For Ir (fcc), the share of Ir replaced by Co is sought that brings the lattice parameter a to 3.76 Å, within 0.02 Å, using PBEsol calculations in GPAW 26.7.0. The accessible settings are limited to 0, 25, 75 and 100 %.

The search starts at 100 %, which gives 3.47 Å.

An extreme setting was tried first and returned a value below the target. The search continues on the one side left, with 75 %, which gives 3.56 Å.

Drawing a straight line through the last two points puts the target near 19 %. At 25 %, the nearest available setting, the value is 3.75 Å.

The value falls within the tolerance, and no further runs are needed.

For reference, the full set of runs follows in chronological order.

```
share replaced (%)  a (Å)
100                  3.47
75                   3.56
25                   3.75
```